**Screening crystals of space group Cm that contain sulfur for a target Debye temperature**

Problem: find a crystal among 10 crystals of space group Cm that contain sulfur with a Debye temperature of 264 K, within 3 K. Method: calculate the Debye temperature with PET-OMat-S in UPET, candidate by candidate. The following table gives the known mean atomic mass for each candidate.

```
candidate    mean atomic mass (u)
PtSn3Se7S                      95
ZnBeTeS                        59
Cd4TeSeS2                      90
Zn3HgTe2SeS                    95
Cd12Te2Se9S                    98
TiSnSe2S2                      65
Ag4TeSeS4                      77
Mg3Zn3Se5S                     58
ZnHgS2                         83
CdCu2PbTeS3                    84
```

For crystals of space group Cm that contain sulfur, earlier results show that mean atomic mass and Debye temperature mostly move in opposite directions: a higher mean atomic mass usually means a lower Debye temperature. The choice follows from this. First, ZnHgS2 is calculated. The result is 228 K. To bring the value up, we pick a crystal whose mean atomic mass is lower: Ag4TeSeS4, at 77 u. The result is 203 K. This runs against the rule of thumb: Ag4TeSeS4 takes us further from the target. Other factors besides the mean atomic mass play a part, so the search goes on. To bring the value up, we pick a crystal whose mean atomic mass is lower: Mg3Zn3Se5S, at 58 u. The result is 264 K. The search is therefore complete after three runs, and this crystal is the answer.